A band gap of 0.9 eV, within 0.1 eV, is sought among 10 crystals of space group P3m1. Candidates are calculated one after another with AM05 in ABINIT. All structures were first relaxed with PBE. The values were then calculated on these structures.

The table below gives the known mean atomic mass of every candidate.

| candidate | mean atomic mass (u) |
|---|---|
| Mg2TeS | 52.07 |
| ScAlN2 | 24.99 |
| Zn6Te2SeS3 | 68.55 |
| Hg2TeS | 140.21 |
| MgZn2O3 | 33.84 |
| TaNbN2 | 75.47 |
| ZnHg2Te2S | 125.64 |
| GaIn2N3 | 56.90 |
| GaIn2P3 | 65.38 |
| Zn2TeS | 72.60 |

Among crystals of space group P3m1, a higher mean atomic mass mostly goes with a smaller band gap, according to earlier results. The search made use of this.

The first candidate is GaIn2N3. Its band gap is 0.0 eV. The result is too low. The next crystal, ScAlN2, has a lower mean atomic mass of 24.99 u. It yields 3.1 eV. The last two results define a straight line. It reaches the target near a mean atomic mass of 47.64 u. Mg2TeS, with 52.07 u, is closest. It yields 1.5 eV. Of the values computed in three runs, the one for Mg2TeS (1.5 eV) came closest. By those results and the search rule, the wanted crystal should have a mean atomic mass between 52.07 u and 56.90 u. No untried candidate falls there, so the search ends without a result.